We look for a crystal among 11 films with (110) faces that contain copper with a work function of 4.589 eV, to within 0.020 eV. Each candidate is calculated separately, using PBEsol in Quantum ESPRESSO 7.5. Earlier calculations have already provided the mean nearest-neighbour distance of these candidates. They are listed here.

| candidate | crystal structure | film | mean nearest-neighbour distance (Å) |
|---|---|---|---|
| HfTiCuRu(110) | P4mm | 6.6 Å | 2.585 |
| ZnCu(110) | CsCl type | 10.3 Å | 2.499 |
| ZnNi2Cu(110) | Heusler | 4.0 Å | 2.407 |
| Al4Cu3Pt2(110) | – | 12 Å, Pt at the surface | 2.438 |
| Al2Cu(110) | antifluorite | 8.1 Å | 2.476 |
| CuSn4(110) | Ccce | 5.6 Å | 2.661 |
| Al2NiCu(110) | P4/mmm | 6.2 Å | 2.464 |
| ZnAlGa2Cu2(110) | – | 8 Å, Zn at the surface | 2.443 |
| TiCu2AgW(110) | I4mm | 3.8 Å | 2.529 |
| AlCu(110) | P4/mmm | 15.8 Å | 2.567 |
| FeCu3(110) | – | 10 Å, Fe at the surface | 2.488 |

For films with (110) faces that contain copper, earlier results suggest that the work function is mostly smaller when the mean nearest-neighbour distance is larger. The choice of candidates follows this trend.

First up is FeCu3(110), with a result of 4.035 eV. The result is below the target. We move to a crystal with a smaller mean nearest-neighbour distance, Al4Cu3Pt2(110) at 2.438 Å, and obtain 4.894 eV. Drawing a straight line through the last two results, we expect the target near a mean nearest-neighbour distance of 2.456 Å. The closest remaining candidate is Al2NiCu(110) at 2.464 Å, which gives 4.712 eV. A straight line through the last two results puts the target at a mean nearest-neighbour distance of about 2.482 Å. Of the candidates left, Al2Cu(110) comes nearest (2.476 Å), and it gives 4.597 eV. This is the crystal the search was looking for.